**Adjustment of biaxial strain in the (001) plane to reach a specified strain normal to the plane for Si3Sn (P-4m2)**

The biaxial strain in the (001) plane at which the strain normal to the plane of Si3Sn (P-4m2) reaches 1.4 %, within 0.3 %, is determined from LDA calculations performed with GPAW. The search was confined to the discrete settings -3, -1.5, +1.5 and +3 %.

The search is started at +1.5 %, where -1.3 % is obtained. Because a crystal that is stretched in a plane usually gets thinner across it and the current value was too low, -3 % was chosen for the next run, giving 2.7 %. A linear estimate from the last two runs places the target near -1.5 %, so the closest available setting, -1.5 %, is used next and yields 1.3 %. This result is within the tolerance, so the search was concluded.